# Which of the crystals that contain tellurium has the wanted effective hole mass

This search goes through 11 crystals that contain tellurium to find one with an effective hole mass of 0.233 mₑ within 0.010 mₑ. Candidates are calculated one by one using PBEsol in GPAW.

Here are the minimum direct gaps of the candidates, all from earlier calculations.

| candidate | structure | minimum direct gap (eV) |
|---|---|---|
| Na2YTe2F | Cmmm | 1.23 |
| Zn2Cd2Te2SeS | P3m1 | 0.62 |
| ZnCd6Te6S | Cm | 0.58 |
| MgZn4CdTe6 | C2 | 1.23 |
| Mg3Te2S | I-4m2 | 2.04 |
| Zn2BeHgTe4 | C2 | 0.97 |
| Zn2CdHgTe4 | P3m1 | 0.33 |
| Mg2Pb4TeSe4S | Amm2 | 0.53 |
| Mg6Zn2Te7Se | Imm2 | 0.52 |
| In2HgTe4 | I-4 | 0.51 |
| NaAsTeSe | P3m1 | 0.66 |

Within crystals that contain tellurium, earlier results link the two properties. Crystals with a larger minimum direct gap mostly have a larger effective hole mass, and we pick the next candidate with this in mind.

1. Our first candidate, Mg6Zn2Te7Se, gives an effective hole mass of 0.472 mₑ.
2. Too high. We pick Zn2CdHgTe4, whose minimum direct gap is smaller at 0.33 eV, and obtain 0.106 mₑ.
3. Drawing a straight line through the last two points, we expect the target near a minimum direct gap of 0.40 eV. We pick In2HgTe4 (0.51 eV), the nearest remaining, and get 0.120 mₑ.

The search stops here with no hit. Judging from the results and the selection rule, the minimum direct gap of the wanted crystal should lie between 0.51 eV and 0.52 eV, and no candidate left on the list has a minimum direct gap in that window. For reference, the nearest value came from In2HgTe4: 0.120 mₑ.